Our target is a volume per atom of 12.497 Å³ for SiO2 (P3_221), within 0.040 Å³, and the setting to vary is the biaxial strain in the (0001) plane. Each run is a BKS calculation in LAMMPS 22 Jul 2025. The calculations can only be run at a fixed set of settings, however: -2, -1, 0, +1 and +2 %.

The opening run is made at 0 % and returns 12.720 Å³.

So far the value is too high. Since stretching a crystal usually gives it more volume, the next setting to try is -1 %, which gives 12.503 Å³. The result is within the tolerance, so the search finishes after two runs.